The ionisation energy of Mg2Sn (antifluorite) depends on the thickness of a film with (111) faces, and PBEsol runs in VASP 6.6.1 are used to find where it reaches 3.436 eV, within 0.020 eV. The set of permitted settings is limited to 3.9, 7.8, 11.7 and 15.6 Å.

At 3.9 Å, the first run yields 3.710 eV. With the first run at an end of the range and its value too high, only one direction is left to explore. The workflow continues with 11.7 Å: 3.429 eV. This value is close enough to the target, and the search stops here.